**Target work function for TaCu (R-3m): search over the thickness of a film with (10-10) faces**

It is to be determined at which thickness of a film with (10-10) faces a work function of 4.607 eV ± 0.020 eV is obtained for TaCu (R-3m). PBE calculations are run in CP2K for this. All structures had been relaxed beforehand, with PBEsol. Runs may be carried out at 4, 4.8, 5.6 and 6.4 Å, and at no other settings.

The search is started at 4 Å, where 4.205 eV results. Too low a value was returned by the first run, made at an extreme setting. This left settings on a single side, of which 4.8 Å was taken next. It gave 4.262 eV. Since the last step was in the right direction but too small, 5.6 Å is calculated next, yielding 4.471 eV. The last step went the right way but not far enough, so 6.4 Å is tried next. It gives 4.606 eV. With this, the target of 4.607 eV is met within the tolerance, and the search is ended.